Search for the pressure that gives LaScO3 (P3m1) a target mean nearest-neighbour distance

The search concerns LaScO3 (P3m1): which pressure gives a mean nearest-neighbour distance of 2.167 Å, within 0.001 Å? It is carried out with MACE-MPA-0 in MACE 0.3.16. Runs can be performed at the following settings only: 0, 3, 6 and 12 GPa.

The first run is made at 0 GPa. Result: 2.194 Å. The value so far is too high. Since pressure usually brings the atoms closer together, 3 GPa was run next. It gave 2.188 Å. The last two runs, joined by a straight line, point to about 13.5 GPa. At 12 GPa, the nearest available, 2.167 Å is obtained. The target is reached within the tolerance, and the search is stopped.